Among 13 crystals that contain antimony, one with an effective electron mass of 0.37 mₑ, within 0.02 mₑ, is sought. Calculations use HSE06 in the unnamed plane-wave code, one candidate per run. The candidates and their band gaps, from earlier calculations:

| candidate | structure | band gap (eV) |
|---|---|---|
| Al5Sb3P2 | R3m | 1.04 |
| InSb2BrO4 | P4/mmm | 1.85 |
| SbNO | I2_12_12_1 | 2.60 |
| Ba2AgSbO6 | I4/m | 2.07 |
| Al5Ga3Sb4As4 | Cm | 0.70 |
| Ga4GeSb2Se | I-42m | 0.63 |
| Al6SbAs4P | P3m1 | 1.23 |
| AlGa3Sb3P | Pmm2 | 0.78 |
| MgSiSbAs | P-4 | 1.52 |
| LuSbO4 | I4_1/a | 4.32 |
| Al2GaSbAs2 | P3m1 | 0.65 |
| Ga7InSb8 | F-43m | 0.56 |
| Ga5In3Sb8 | I-4m2 | 0.37 |

In earlier results for crystals that contain antimony, the band gap and the effective electron mass mostly rise together. A candidate with a larger band gap is therefore expected to have a larger effective electron mass.

1. Candidate one, Ga5In3Sb8, yields 0.03 mₑ.
2. Al5Ga3Sb4As4 follows, chosen for its larger band gap of 0.70 eV. Result: 0.20 mₑ.
3. A straight-line estimate gives a band gap of about 1.03 eV. Of the remaining candidates, Al5Sb3P2 at 1.04 eV is nearest. Result: 0.18 mₑ.
4. Al5Sb3P2 shifted the value the wrong way. Band gap does not account for everything here. To raise the value, Al6SbAs4P (band gap 1.23 eV, so larger) is tried: 0.38 mₑ.

Al6SbAs4P gives 0.38 mₑ, which meets 0.37 mₑ. Total: four runs.